## A search for a given density among crystals of space group Pm-3m

The goal is a density of 7.03 g/cm³, within 0.10 g/cm³. There are 10 crystals of space group Pm-3m to choose from, and each is calculated with PBE in VASP 6.6.1 only when needed. The following table gives the mean atomic mass, which is known in advance for all candidates:

| candidate | mean atomic mass (u) |
|---|---|
| ScS4 | 35 |
| Cu2H3 | 26 |
| GaCo3Pb | 91 |
| Y4N | 74 |
| TiC | 30 |
| Li3ReBi | 83 |
| Ge4BC3 | 42 |
| CdCu3Mo | 80 |
| Pb4O | 169 |
| W4P3 | 118 |

To pick the next candidate, we use a trend seen in earlier results for crystals of space group Pm-3m: a higher mean atomic mass mostly comes with a higher density.

The search begins with CdCu3Mo, whose density is 6.36 g/cm³.

Since the result is too low, we pick a crystal with a higher mean atomic mass, namely GaCo3Pb (91 u), and get 7.09 g/cm³.

The search among the candidates therefore ends with this crystal, whose result lies within the tolerance.